The question is at what biaxial strain in the (001) plane the density of GaInTeSe (Ima2) equals 5.40 g/cm³, give or take 0.01 g/cm³. Each run is a MACE-MPA-0 calculation in MACE. The choice is limited to -0.75, 0, +0.75 and +1.5 %. Settings in between can't be run.

A first run at 0 % comes out at 5.50 g/cm³. The value so far is too high. Since stretching a crystal usually lowers its density, the next setting to try is +0.75 %. It gives 5.45 g/cm³. A linear estimate from the last two points puts the target near +1.50 %. We run the closest available setting, +1.5 %, and get 5.40 g/cm³. Close enough to the target of 5.40 g/cm³. The search ends after three runs.